Using PBEsol in the unnamed code, I look for the biaxial strain in the (0001) plane at which PtSn (NiAs type) reaches a density of 13.21 g/cm³, within 0.03 g/cm³. Available settings: -3.6, -2.4, -1.2 and 0 %. Calculations at other settings are not possible.

I start at -3.6 % and obtain 13.59 g/cm³. Result so far: too high. It is known that stretching a crystal usually lowers its density, which points to -1.2 %. That run gives 13.22 g/cm³. The value is close enough to 13.21 g/cm³, so I end the search after two runs.